Question: at which biaxial strain in the (11-20) plane does the mean nearest-neighbour distance of SiC (P6_3mc) reach 1.8883 Å, within 0.0006 Å? Calculations with Vashishta in LAMMPS are used to answer it. The settings at which a run can be performed are 0, +1, +2 and +3 %, and no intermediate values are available.

A first calculation at 0 % gives 1.8840 Å.

+2 % is chosen next because the value so far is too low and stretching a crystal usually moves its atoms apart. It gives 1.8925 Å.

Fitting a straight line to the last two results puts the target near +1.0 %. The run is made at +1 %, the nearest available setting, and gives 1.8884 Å.

The value is within the tolerance. The search ends.